The aim is to find, among 9 gallium-doped crystals, one whose maximum gap near the Fermi level comes to 0.7 eV, within 0.1 eV. I ran PBE in VASP 6.6.1 for one candidate at a time. The table below lists the distance to the site's neighbours of each candidate, taken from earlier calculations.

| candidate | crystal structure | defect | mean distance to neighbours (Å) |
|---|---|---|---|
| AlAgS2 | I-42d | Ga-doped, cell of 32 atoms | 2.31 |
| TiGeSn2Se8 | P-4 | Ga-doped, cell of 24 atoms | 2.45 |
| Si2GeC3 | P3m1 | Ga-doped, cell of 24 atoms | 2.05 |
| Mg3PbTe2Se2 | R3m | Ga-doped, cell of 32 atoms | 2.91 |
| ZrHfSi2O8 | I-4 | Ga-doped, cell of 24 atoms | 1.86 |
| HfTiGe2O8 | I-4m2 | Ga-doped, cell of 24 atoms | 1.86 |
| Sn3Se4S2 | – | Ga-doped, sheet, cell of 27 atoms | 2.60 |
| In2O3 | R-3c | Ga-doped, cell of 30 atoms | 2.08 |
| SiO2 | P4_12_12 | Ga-doped, cell of 24 atoms | 1.83 |

I chose candidates using a trend from earlier results for gallium-doped crystals. Within this group, a larger distance to the site's neighbours is mostly accompanied by a smaller maximum gap near the Fermi level.

First I calculated Ga-doped SiO2 and got 5.1 eV. To bring the value down, I turned to a crystal with a larger distance to the site's neighbours. That was Ga-doped Mg3PbTe2Se2, at 2.91 Å, which gave 0.2 eV. Since the result was too low, the next candidate needed a smaller distance to the site's neighbours. I chose Ga-doped Sn3Se4S2, with 2.60 Å, and got 0.7 eV. This crystal is the one I was looking for, so the search ends here.